Task: find the biaxial strain in the (100) plane that brings the mean nearest-neighbour distance of TaNbAs2 (Imm2) to 2.635 Å. The result may deviate by 0.001 Å. We compute with r2SCAN in GPAW. Only the following settings can be computed: 0, +0.8, +1.6 and +2.4 %.

A run at 0 % comes first. It returns 2.617 Å. The value so far is too low. We know that stretching a crystal usually moves its atoms apart. The next setting is therefore +0.8 %. It gives 2.627 Å. From the last two runs, a straight line gives about +1.44 %. We take +1.6 %, the nearest setting. It returns 2.634 Å. That lies within the tolerance. The search took three runs.